Finding a set minimum direct gap among crystals of four elements

Search over 13 crystals of four elements for a minimum direct gap of 1.9 eV, within 0.1 eV. Method: SCAN+rVV10. Program: VASP. One candidate per run. Mean nearest-neighbour distance for each candidate, from earlier calculations:

| candidate | mean nearest-neighbour distance (Å) |
|---|---|
| Al3CuP2Se2 (P-4m2) | 2.37 |
| Na2CuPS4 (I-4) | 2.28 |
| SrCaSn2O6 (P4/mmm) | 2.18 |
| LaTaSn2O6 (Fm-3m) | 2.22 |
| MgGaInSe4 (R3m) | 2.52 |
| GaBiSeO6 (P312) | 1.89 |
| CuAg2PS4 (I-4) | 2.20 |
| Mg2GeSnO6 (C2/m) | 1.98 |
| Ga4InSb4P (I-4) | 2.53 |
| AlGaBP3 (P3m1) | 2.16 |
| AlGaPN (Pmc2_1) | 2.04 |
| MgGaInS4 (R3m) | 2.43 |
| Cd2HgSeS2 (Imm2) | 2.55 |

For crystals of four elements, earlier results indicate that the minimum direct gap is mostly smaller where the mean nearest-neighbour distance is larger. The search uses this to decide which candidate to try.

The search starts with Al3CuP2Se2. The result is 1.2 eV. Too low, so the search moves to a smaller mean nearest-neighbour distance. CuAg2PS4 has 2.20 Å and gives 1.7 eV. A linear estimate from the last two results gives a mean nearest-neighbour distance of about 2.13 Å. The nearest candidate left is AlGaBP3 (2.16 Å). Result: 1.4 eV. AlGaBP3 goes against the rule of thumb. Its result is further from the target. The mean nearest-neighbour distance alone does not decide. The search continues. We were below the target. Following the rule of thumb, we tried AlGaPN, whose mean nearest-neighbour distance of 2.04 Å is smaller. The result was 0.6 eV. The result for AlGaPN moved away from the target, against the rule of thumb. So the mean nearest-neighbour distance is not all that counts. The search goes on. To raise the result, a crystal with a smaller mean nearest-neighbour distance is chosen, namely GaBiSeO6 at 1.89 Å, and it yields 1.9 eV. This is the crystal searched for. The search ends.